# Tuning the volume per atom of AlP (zinc blende) by strain along [110] under uniaxial stress

We search for the strain along [110] under uniaxial stress at which the volume per atom of AlP (zinc blende) reaches 20.33 Å³ within 0.02 Å³, computing each run with r2SCAN+D3(BJ) in GPAW. The setup permits runs at -4.5, -3, -1.5 and 0 %. No intermediate or further settings enter the calculation.

Starting at -1.5 %, we find 20.19 Å³. So far the value is too low. We know that stretching a crystal usually gives it more volume. The next run therefore uses 0 % and returns 20.34 Å³. This lies within the tolerance, and the search ends after two runs. Exactly 20.33 Å³ would follow at about -0.10 %, by interpolation between the runs.